Which of 12 crystals of two elements has an elastic constant C44 of 28.84 GPa, to within 4.00 GPa? The elastic constant C44 is calculated with MEAM in LAMMPS, one candidate at a time.

Earlier calculations have provided the volume per atom for every candidate. These are collected in the following table.

| candidate | volume per atom (Å³) |
|---|---|
| CoCu2 (I4/mmm) | 11.68 |
| Mn3Fe13 (P4/mmm) | 11.82 |
| MnCo7 (P4/mmm) | 11.12 |
| Co2Cu (I4/mcm) | 12.57 |
| Al4Co (R-3m) | 15.02 |
| Fe4Ni (I4/mmm) | 11.70 |
| CoCu2 (P-3m1) | 11.65 |
| Mn3Fe5 (Im-3m) | 11.94 |
| LiMg7 (Im-3m) | 22.46 |
| Co7Pd3 (P3m1) | 12.35 |
| Fe2Ni (I4/mmm) | 11.61 |
| TiN (rock salt) | 9.52 |

Among crystals of two elements, a larger volume per atom has mostly gone with a lower elastic constant C44 in earlier results, and this guides which candidate to try. We begin with Fe4Ni, and its elastic constant C44 is found to be 110.79 GPa. The result is above the target. The next candidate should have a larger volume per atom, and Al4Co, at 15.02 Å³, gives 48.61 GPa. That is too high, so we turn to a crystal with a larger volume per atom: LiMg7, whose volume per atom is 22.46 Å³. It gives 31.34 GPa. This is the crystal that meets the target of 28.84 GPa, and we stop after three runs.